## The share of Cs replaced by Rb needed for a target formation energy in Cs4Au7Sn2 (R-3m)

The question for this entry: at which share of Cs replaced by Rb does the formation energy of Cs4Au7Sn2 (R-3m) reach -0.429 eV/atom, within 0.002 eV/atom? We answer it with r2SCAN calculations in GPAW 26.7.0. Calculations can be done at 0, 25, 50, 75 and 100 %, and at no other setting.

At 100 % the result is -0.394 eV/atom. Because the first run already used an extreme setting and its value was too high, the search can only move in one direction. We tried 50 % next, which gives -0.410 eV/atom. The last step went the right way but not far enough, so we go further, to 25 %. It gives -0.417 eV/atom. Since the last step fell short, the next setting is 0 %, beyond it. It yields -0.428 eV/atom. That is close enough to -0.429 eV/atom to count, so the search ends after four runs.